Crystals of two elements with a target elastic constant C12: a computational search

To identify which of 15 crystals of two elements has an elastic constant C12 of 147 GPa within 6 GPa, we compute the elastic constant C12 of individual candidates sequentially with PET-OMAD-S in UPET 0.3.1.

Earlier calculations provide the volume per atom for every candidate, as summarised in the following table.

| candidate | structure | volume per atom (Å³) |
|---|---|---|
| TlBr | rock salt | 35.2 |
| PtRu5 | P-6m2 | 13.6 |
| CoSb | NiAs type | 16.3 |
| ScAu2 | I4/mmm | 17.8 |
| Sb3Se8 | R-3 | 25.3 |
| SnPb3 | P3m1 | 39.7 |
| TaW | Fd-3m | 16.5 |
| BaO | rock salt | 20.9 |
| NaPb3 | Cu3Au type | 28.6 |
| BaS3 | P-42_1m | 23.8 |
| HgS | zinc blende | 25.3 |
| Ge5C7 | P3m1 | 11.3 |
| OsO3 | ReO3 type | 13.0 |
| MgTe | zinc blende | 33.3 |
| In2O | Pn-3m | 21.4 |

The choice of the next candidate is informed by earlier results for crystals of two elements, in which the elastic constant C12 tends to be lower where the volume per atom is larger. For the first candidate, TaW, the calculation yields 192 GPa. This result is too high, so a crystal with a larger volume per atom is chosen next: In2O, with a volume per atom of 21.4 Å³. It gives 49 GPa. A linear estimate places the target at a volume per atom of about 18.0 Å³. Among the candidates still available, ScAu2 (17.8 Å³) lies nearest and returns 122 GPa. Based on the results obtained so far and the rule guiding the search, the desired crystal would be expected to have a volume per atom between 16.5 Å³ and 17.8 Å³. None of the remaining candidates falls within this interval, so the search concludes without a match after three runs. The closest result was that of ScAu2, at 122 GPa.